## Determination of the pressure at which MgTe (wurtzite) attains a target minimum optical phonon frequency

It was to be determined at which pressure the minimum optical phonon frequency of MgTe (wurtzite) comes to 32.54 cm⁻¹ within 0.90 cm⁻¹. Calculations were performed with VASP 6.6.1 at the PBE level. Runs are available at 0, 1.5, 3 and 6 GPa only.

The search was started at 6 GPa. The result was 21.46 cm⁻¹. A value below the target was obtained in the first run, which used a setting at one end of the range. The search is therefore continued on the one remaining side, with 3 GPa. The result is 32.21 cm⁻¹. The value of 32.21 cm⁻¹ at 3 GPa satisfies the target. The search was ended after two runs.